Target band gap among crystals that contain tantalum

Target: a band gap of 2.57 eV ± 0.10 eV, sought among 8 crystals that contain tantalum. Each candidate is a separate PBE calculation in SIESTA. Before these calculations, all geometries had been optimised using LDA. For reference, the mean atomic mass of every candidate is given below.

| candidate | mean atomic mass (u) |
|---|---|
| TaNbAl2O8 (I-4m2) | 37.98 |
| Ba6Na2TaBiO12 (R-3) | 65.99 |
| Ti5TaSi2C4 (P-3m1) | 43.71 |
| Zr5TaSi2C4 (P-3m1) | 61.77 |
| TaNbB2O8 (I-4m2) | 35.29 |
| TaNbIn2O8 (I-4m2) | 52.62 |
| TaGeC2 (P6_3mc) | 69.40 |
| TaNbGa2O8 (I-4m2) | 45.11 |

Earlier results for crystals that contain tantalum show that those with a higher mean atomic mass mostly have a smaller band gap, and this guided the choice of candidates. The first candidate is TaGeC2, with a band gap of 0.00 eV. As the result falls short of the target, the next candidate has a lower mean atomic mass. TaNbGa2O8 (45.11 u) yields 3.30 eV. Taking the last two results as points on a straight line places the target at a mean atomic mass near 50.48 u. With 52.62 u, TaNbIn2O8 is the nearest remaining candidate. It gives 2.56 eV. This crystal is therefore the one sought, and the search ends here.